## Volume per atom among crystals that contain oxygen

Goal: a volume per atom of 11.456 Å³, within 0.100 Å³. Candidates: 13 crystals that contain oxygen. Method: vdW-DF2 in SIESTA, one candidate per run. For every candidate, the mean atomic mass is already available:

```
candidate                  mean atomic mass (u)
ZnO (zinc blende)                         40.69
Ba2TaBiO6 (Pmm2)                          76.06
Sr2ZrRuO6 (Pmna)                          46.35
SrHfO3 (cubic perovskite)                 62.82
SiGeO4 (C222_1)                           27.45
Ta2O5 (Pmmn)                              63.13
Al2O3 (C2/m)                              20.39
NaCNO (R3m)                               16.25
Ta2Zn2O7 (C2/m)                           54.97
NaNbO3 (R3c)                              32.78
VWO4 (Cmmm)                               49.80
HfTi2GeO8 (Cm)                            39.57
LaB3O6 (C2)                               26.73
```

The rule for crystals that contain oxygen is simple. A higher mean atomic mass mostly comes with a larger volume per atom. So mean atomic mass guides the search.

We begin with Ta2Zn2O7 and get 14.352 Å³. Above the target. The next candidate, NaNbO3, has a lower mean atomic mass of 32.78 u. It gives 12.826 Å³. The value is too high. A lower mean atomic mass should help, so we try Al2O3 (20.39 u). It gives 10.140 Å³. Draw a straight line through the last two results. It meets the target at a mean atomic mass of about 26.46 u. So we try LaB3O6, whose mean atomic mass is 26.73 u. It gives 11.442 Å³. This is the crystal we were looking for.